Among 10 crystals that contain gallium, we searched for one with a band gap of 0.4 eV to within 0.1 eV. Each candidate was calculated in turn with r2SCAN+rVV10 as implemented in VASP 6.6.1. Structural relaxation was carried out earlier with a separate method, PBE.

For all candidates, the mean atomic mass is known in advance, as listed below.

| candidate | mean atomic mass (u) |
|---|---|
| GaCuF4 (R-3m) | 35 |
| GaAlP2 (R3m) | 40 |
| GaIn3Sb4 (Cm) | 113 |
| Al2GaInO6 (Cm) | 33 |
| GaAlSb2 (R3m) | 85 |
| Ca2GaAuO4 (P4/mmm) | 51 |
| Zr6Ga2Pt (P-62m) | 98 |
| GaAlAs2 (R3m) | 62 |
| Al3GaSb3As (R3m) | 74 |
| Ga6AgAu (R-3m) | 90 |

Among crystals that contain gallium, a higher mean atomic mass mostly goes with a smaller band gap, according to earlier results. We use this to guide the search.

The first candidate was GaAlP2, with a band gap of 1.9 eV. With the result above the target, we turned to GaAlSb2, whose mean atomic mass of 85 u is higher. It yielded 0.5 eV. It is therefore the crystal that was looked for. The search required two runs.